At which share of N replaced by P does the lattice parameter a of BN (wurtzite) come to 2.8025 Å, within 0.0300 Å? Calculations with LDA in SIESTA 5.4.2 answer this. Calculations can be carried out for 0, 25, 50, 75 and 100 % only, and at no other setting.

Starting at 100 %, the calculation gives 3.1785 Å. The extreme setting used first gave a value above the target, so the search continues on one side only, with 75 %. The result is 3.0343 Å. From a straight line through the two latest results, the target falls at roughly 35 %. The closest available setting is 25 %. It yields 2.7046 Å. The last two runs, joined by a straight line, give an estimate of about 40 %. The next run is at 50 %, the nearest setting available, and gives 2.8759 Å. The results for the adjacent settings 25 % and 50 % enclose 2.8025 Å, yet each lies outside the tolerance. The closest result belongs to 50 % and amounts to 2.8759 Å. Joining the two results by a straight line gives an estimate of about 39 % for the target.

The following table records each run described above, in the order performed.

```json
[
  {"share replaced (%)": 100, "a (Å)": 3.1785},
  {"share replaced (%)": 75, "a (Å)": 3.0343},
  {"share replaced (%)": 25, "a (Å)": 2.7046},
  {"share replaced (%)": 50, "a (Å)": 2.8759}
]
```